# Which of the crystals of two elements has the wanted minimum direct gap?

The question is which of 11 crystals of two elements has a minimum direct gap of 1.964 eV, within 0.200 eV. It is answered by calculating the minimum direct gap of the candidates one by one, with r2SCAN in GPAW 26.7.0. Before the search is started, the known values of formation energy for the candidates are listed, taken from earlier calculations.

```
candidate  structure  formation energy (eV/atom)
KCl        CsCl type                      -2.188
Ta2O5           Pmmn                      -3.066
BaH2            Pnma                      -0.627
CaF2          rutile                      -4.143
SrTe       rock salt                      -2.035
TiO2            C2/m                      -3.302
ZrO2            C2/m                      -3.684
OsSb2           Pnnm                      -0.077
Ba2S3         I4_1md                      -1.926
ZrSe2       I4_1/amd                      -1.443
SiSn              Cm                       0.126
```

For crystals of two elements, the formation energy and the minimum direct gap have mostly moved in opposite directions in earlier results: a higher formation energy went with a smaller minimum direct gap. The next candidate is chosen on this basis.

The first candidate is ZrSe2, for which a minimum direct gap of 0.589 eV is obtained.

The value is too low. The next candidate is therefore SrTe, whose formation energy of -2.035 eV/atom is lower, and 2.919 eV is found for it.

From the last two results, a straight line suggests a formation energy of about -1.792 eV/atom. The candidate closest to this is Ba2S3, with -1.926 eV/atom, and a value of 1.889 eV is found.

This result lies within the tolerance, and the search among the crystals is stopped here after three runs.